Calculations with PBEsol in VASP 6.6.1 are used to find the share of Sb replaced by Bi at which Mg3Sb2 (P-3m1) has a longitudinal speed of sound of 4.186 km/s, to within 0.050 km/s. At settings other than 0, 25, 50 and 100 %, no runs could be done.

The search begins at 50 %, and the result there is 3.622 km/s. Too low so far, and with only one run the direction is not known. A second run at 25 % gives 3.888 km/s. Going in the same direction, the next run is at 0 %, since the last step was not large enough. The result is 4.183 km/s. This meets the target within the tolerance, which ended the search.

The runs described so far are summarised below in the order in which they were made.

| share replaced (%) | longitudinal speed of sound (km/s) |
|---|---|
| 50 | 3.622 |
| 25 | 3.888 |
| 0 | 4.183 |